# Finding the strain along [0001] under uniaxial stress that gives In3B3AsP5 (P3m1) a set transverse strain

We want the strain along [0001] under uniaxial stress at which the transverse strain of In3B3AsP5 (P3m1) reaches -0.5 %, within 0.1 %. PBE calculations in GPAW 26.7.0 answer this. The runs exist for -2, -1, +1 and +2 %, and for no other settings.

We begin with -2 %. This gives 0.5 %. Physics points the way here: a crystal that is stretched in one direction usually shrinks across it. With the value too high, we pick +1 %. The result is -0.2 %. We draw a straight line through the last two results. It hits the target near +2.3 %. We run at +2 %, the closest setting, and get -0.5 %. We are within the tolerance now, and the search stops after three runs.